Finding the biaxial strain in the (11-20) plane that gives Al2GaAs3 (P3m1) the wanted density

The goal is to find the biaxial strain in the (11-20) plane at which the density for Al2GaAs3 (P3m1) comes to 4.19 g/cm³, within 0.01 g/cm³. I ran PBEsol+D3 calculations in SIESTA 5.4.2 at several settings. For reference, the setup only allows runs at 0, +0.8, +1.6 and +2.4 %.

The first setting tried is 0 %, which gives 4.23 g/cm³. As the value is too high and stretching a crystal usually lowers its density, the search shifts to +0.8 %. That run gave 4.19 g/cm³. That's within the tolerance, so the search is done.